Search over biaxial strain in the (001) plane for a target net spin moment per atom of Mn3Co2Ni7 (P2/m)

At which biaxial strain in the (001) plane does the net spin moment per atom of Mn3Co2Ni7 (P2/m) reach 1.075 μB, within 0.005 μB? Calculations with PBEsol in VASP are used to find it. Calculations are limited to -1.6, -0.8, 0, +0.8 and +1.6 %.

Run 1, at +0.8 %: 1.137 μB. Too high. To find the direction, a second run follows at +1.6 %, giving 1.172 μB. A straight line through the last two runs reaches the target at about −0.62 %. The nearest available setting is −0.8 %, which gives 1.093 μB. A linear estimate from the last two runs puts the target near −1.35 %. The next run is at −1.6 %, the closest setting available, and gives 1.077 μB. This is within the tolerance, and the search ends after four runs.